**Which pressure gives SiSn (wurtzite) the wanted density**

At which pressure does the density of SiSn (wurtzite) reach 4.81 g/cm³, within 0.01 g/cm³? We answer this with LDA calculations in CP2K. The search is limited to the settings 0, 1, 2 and 4 GPa.

A first run at 0 GPa returns 4.71 g/cm³. The value so far is too low. Since pressure raises the density, the search moves to 1 GPa, which gives 4.78 g/cm³. The last step moved in the right direction but not far enough, so the next run goes further, to 2 GPa. It gives 4.85 g/cm³. Both neighbouring settings, 1 GPa and 2 GPa, miss the tolerance, although their results lie on either side of the target of 4.81 g/cm³. Of the two, 1 GPa is closer, with 4.78 g/cm³. A linear estimate puts the target at about 1.4 GPa.